### Biaxial strain in the (001) plane as a control on the volume per atom of ZnHg2Te3 (C2)

Calculations with PBE in VASP 6.6.1 serve to locate the biaxial strain in the (001) plane at which ZnHg2Te3 (C2) reaches a volume per atom of 31.4 Å³, within 0.1 Å³. The available settings were limited to -1, 0, +1 and +2 %.

The first run, at +1 %, gives 32.3 Å³.

With the value too high, the choice of the next setting follows from the fact that stretching a crystal usually gives it more volume. It is -1 %, with a result of 31.4 Å³.

This is within the tolerance, and the search ends after two runs.